## Ionisation energy of AlP (wurtzite) as a function of thickness of a film with (10-10) faces

We determine, with r2SCAN calculations in VASP 6.6.1, the thickness of a film with (10-10) faces that brings the ionisation energy of AlP (wurtzite) to 5.906 eV within 0.002 eV. The available settings are limited to 6.7, 10, 13.4 and 16.7 Å.

A first calculation at 16.7 Å gives 5.902 eV. Settings on only one side remain after the first run, at an extreme setting, returned a value that is too low. Running 10 Å next gives 5.926 eV.

The target lies between the results at 10 Å and 16.7 Å, so the next run is at 13.4 Å, between the two. It gives 5.907 eV. This run is within the tolerance, and the search concludes after three runs.